This search examines 9 crystals of space group Imm2 for a band gap of 1.52 eV, with a tolerance of 0.09 eV. Each candidate is calculated individually with SCAN, using VASP. Prior to these calculations, all structures were relaxed with PBEsol. As a basis for the selection, the table lists the previously known mean atomic mass of each candidate.

```
candidate    mean atomic mass (u)
GaIn4Sb3P2                   95.6
SiGeSn2O8                    38.8
GaIn2As2N                    77.2
GaIn4Sb3N2                   92.2
Si2Ge3SnN8                   36.1
GaIn4Sb3As2                 104.4
Al2Ga2InP5                   46.3
SiGe2SnO8                    35.0
GaIn2P3                      65.4
```

In earlier results for crystals of space group Imm2, the crystals with a higher mean atomic mass mostly have a smaller band gap. The search makes use of this.

Starting with GaIn4Sb3N2, one obtains a band gap of 0.00 eV. Since the result is too low, the search moves to a lower mean atomic mass. The candidate GaIn2P3, whose mean atomic mass is 65.4 u, gives 1.24 eV. As the result falls short of the target, the next candidate should have a lower mean atomic mass. Al2Ga2InP5, at 46.3 u, is chosen and yields 1.72 eV. No untried candidate has a mean atomic mass between 46.3 u and 65.4 u, which is the range indicated by the results so far and by the rule guiding the search. The search is therefore closed after three runs. The closest result was 1.72 eV, for Al2Ga2InP5.